My target is a band gap of 1.70 eV for GaN (wurtzite), with a tolerance of 0.02 eV. I vary the biaxial strain in the (0001) plane and calculate each setting with LDA in FLEUR MaX-R8.1. The crystal structures used here had already been relaxed with PBEsol before I ran these calculations. I have set up calculations at 0, +1, +2 and +3 % only. Settings between these values are not possible.

I started at +1 %, which gives 1.84 eV.

The value is above the target, and with a single point I cannot tell which way to move. I tried +3 % next and got 1.56 eV.

Drawing a straight line through the last two results, I estimate the target at roughly +2.0 %. I ran the closest available setting, +2 %, and got 1.70 eV.

This is within the tolerance, so I stopped the search after three runs.